## Adjusting strain along [001] under uniaxial stress to obtain a given mean nearest-neighbour distance for Na2CaOF2 (P4/mmm)

Calculations with PET-MAD-S 1.6+D3(BJ), run in UPET, are used to locate the strain along [001] under uniaxial stress at which the mean nearest-neighbour distance of Na2CaOF2 (P4/mmm) comes to 2.292 Å, with a tolerance of 0.002 Å. Calculations are available at -0.5, 0, +0.5 and +1 % and at no other settings.

A first calculation is made at 0 % and returns 2.269 Å.

So far the result is too low. It is known that stretching a crystal usually moves its atoms apart, and this points the search toward +0.5 %. The value there is 2.280 Å.

The linear estimate from the last two runs is about +1.05 %, and the nearest available setting, +1 %, yields 2.291 Å.

With this result inside the tolerance, the search stops here, having taken three runs.